For Na2MnSnTe4 (Cm) I look for the shear strain between [010] and [100] at which the mean nearest-neighbour distance comes to 2.940 Å, within 0.001 Å, using PBE calculations in GPAW. Runs are possible at 0, +1.8, +3.6 and +5.4 %, and at no other settings.

To start, I take 0 % and get 2.948 Å.

My first run used a setting at one end of the range, and the value came out too high. That leaves settings on one side only, so I try +1.8 % next, which gives 2.940 Å.

This is near enough to 2.940 Å, and the search is finished.